The aim is to find which of 12 crystals of space group R3 has an elastic constant C12 of 149.9 GPa, within 3.0 GPa, calculating one candidate at a time with r2SCAN in the unnamed code. Each candidate's mean nearest-neighbour distance, taken from earlier calculations, appears in the following table.

```
candidate,mean nearest-neighbour distance (Å)
LuSc2AlO6,1.9907
ScAlGa2O6,1.9165
MgZnSn2O6,2.0330
Si13C,2.1952
Sc2AlN3,1.9876
ScGa5N6,1.9571
Lu2MgHfO6,2.0810
AlGa3O6,1.9014
LaScFeBiO6,2.0837
ScFeBi2O6,2.0528
ScGa3O6,1.9404
Zn2SiSnO6,1.8695
```

For crystals of space group R3, earlier results indicate that elastic constant C12 mostly falls where mean nearest-neighbour distance is larger. The search uses this to pick candidates.

For the first candidate, ScAlGa2O6, the elastic constant C12 comes out at 180.2 GPa. Too high. Next is LuSc2AlO6, whose mean nearest-neighbour distance of 1.9907 Å is larger, with a result of 161.9 GPa. Joining the last two results by a straight line gives a mean nearest-neighbour distance of about 2.0394 Å. MgZnSn2O6, with 2.0330 Å, is nearest among those left and yields 141.9 GPa. With three runs completed, the search comes to an end without finding the wanted crystal. Both the results and the rule behind the search point to a mean nearest-neighbour distance between 1.9907 Å and 2.0330 Å. Among the candidates not yet computed, none has a value in that interval. The best result remains MgZnSn2O6's, with 141.9 GPa.